The question is at which biaxial strain in the (001) plane the minimum direct gap of LiMnO2 (Fddd) reaches 0.930 eV, within 0.006 eV. I answered it with PBEsol calculations in VASP. Calculations can only be done at -2.25, -1.5, -0.75 and 0 %.

I started at -1.5 %, which gives 0.914 eV.

This falls short of the target. A second run at -2.25 % is needed to see which way to move, and it gives 0.945 eV. Settings -2.25 % and -1.5 % are neighbours, and their results enclose 0.930 eV. Neither is close enough. The nearest result is 0.945 eV, from -2.25 %. Drawing a straight line between the two, the target would be reached near -1.89 %.